# Identification of a crystal with a specified minimum direct gap among crystals that contain aluminium

The aim is to identify which of 9 crystals that contain aluminium has a minimum direct gap of 4.1 eV within 0.1 eV. Candidates are calculated one after another with PBE in GPAW. The crystal structures used here had been relaxed beforehand with PBEsol.

The following table gives the known mean atomic mass of every candidate.

```
candidate  structure  mean atomic mass (u)
AlGaSbP         P3m1                  62.4
YAl2GaN4          Cm                  33.6
AlBiO3           R3c                  56.8
Al2InSb3       I-4m2                  89.0
AlCd2AgS4     Pmn2_1                  61.0
YScAl2O6         R32                  28.4
GaAlP2           R3m                  39.7
AlBiSe3          R3c                  94.6
Al2InAs3        P3m1                  65.6
```

Candidates are selected using a trend found in earlier results for crystals that contain aluminium: those with a higher mean atomic mass mostly have a smaller minimum direct gap. The calculation of AlBiO3 is carried out first and gives 3.0 eV. This result is below the target, so a crystal with a lower mean atomic mass is taken next: YAl2GaN4, whose mean atomic mass is 33.6 u. It gives 2.7 eV. Contrary to expectation, YAl2GaN4 gives a value further from the target. This indicates that the mean atomic mass is not all that counts, and further candidates are considered. A lower mean atomic mass is sought in the next candidate because the last result lies below the target. This leads to YScAl2O6, with 28.4 u, which gives 4.1 eV. This crystal is therefore accepted as the one looked for, and the search is concluded.